We seek the strain along [001] under uniaxial stress at which Zr2HfTiO8 (I-4) has a volume per atom of 11.395 Å³, within 0.010 Å³. The calculations use PET-OMat-S in UPET 0.3.1. The available settings are 0, +1, +2 and +3 %. No others can be used.

A run at 0 % comes first. It returns 11.233 Å³. The value so far is too low. We know that stretching a crystal usually gives it more volume. The next setting is therefore +2 %. It gives 11.390 Å³. The result is close enough to 11.395 Å³. No further run is needed.